## How the strain along [001] under uniaxial stress can be chosen to give YPtBi (half-Heusler) a required mean nearest-neighbour distance

We wish to determine the strain along [001] under uniaxial stress that brings the mean nearest-neighbour distance of YPtBi (half-Heusler) to 2.8631 Å, to within 0.0005 Å. The calculations are made in SIESTA with LDA. Only the settings -0.8, 0, +0.8 and +1.6 % are available for the calculations.

A first calculation is made at 0 %. The result is 2.8643 Å.

The value so far is too high. We know that stretching a crystal usually moves its atoms apart, so the next setting to try is -0.8 %. It gives 2.8616 Å.

At this stage we have tried the neighbouring settings -0.8 % and 0 %. The target of 2.8631 Å lies between their results, but neither falls within the tolerance, so the search stops here. The nearest result belongs to 0 % and equals 2.8643 Å. A linear estimate places the target at roughly -0.36 %.